# On the biaxial strain in the (0001) plane required for a prescribed refractive index at 589 nm of Zr2PtS6 (P-31m)

For Zr2PtS6 (P-31m), the biaxial strain in the (0001) plane is sought that yields a refractive index at 589 nm of 3.42, with a tolerance of 0.01. Answers are obtained from rev-vdW-DF2 calculations carried out with VASP. In the present work, only the settings -1, 0, +1 and +2 % were accessible to calculation.

At 0 %, the first result is 3.48. The value lies above the target. To establish the direction of change, a second run at +2 % is made, giving 3.38.

The straight line through the preceding two runs meets the target at roughly +1.2 %. At the nearest available setting, +1 %, the result is 3.42. With this result inside the tolerance, the search is complete after three runs in total.

The runs described above are listed below in the order in which they were carried out.

```
strain (%)	refractive index at 589 nm
0	3.48
2	3.38
1	3.42
```